Which biaxial strain in the (10-10) plane gives CaMg2Sb2 (P-3m1) a minimum direct gap of 2.558 eV? A deviation of up to 0.020 eV is accepted. The minimum direct gap is calculated with PBE0@PBE in GPAW. PBEsol was used for the relaxation that preceded these calculations. Runs are possible only at -1.2, 0, +1.2 and +2.4 %.

The first setting tried is -1.2 %. It yields 2.522 eV. The value from the first run is too low. That run used an extreme setting, so every remaining setting lies on one side. We try +1.2 % next and get 2.674 eV. The runs at -1.2 % and +1.2 % lie on either side of the target. A run at 0 %, between them, gives 2.606 eV. -1.2 % and 0 % are neighbours, and the target of 2.558 eV falls between their results. Neither is close enough. The better of the two is -1.2 %, at 2.522 eV. Between them, a straight line crosses 2.558 eV at about -0.7 %.